The question is at what biaxial strain in the (0001) plane the minimum direct gap of W4TeSe7 (P3m1) reaches 1.01 eV, to within 0.02 eV. It is answered by calculations with optB88-vdW in CP2K. The crystal structures had been relaxed beforehand with PBE+D3(BJ). The set-up allows 0, +1, +2 and +3 % only, so any answer has to come from one of these.

First run at 0 %: 1.16 eV. As the opening run used the end-most setting and the result was too high, the search can only go one way from here. +2 % gave 0.90 eV. The last two runs, joined by a straight line, point to roughly +1.2 %. Running at +1 %, the nearest available, gives 1.02 eV. That is near enough to 1.01 eV. Search finished after three runs.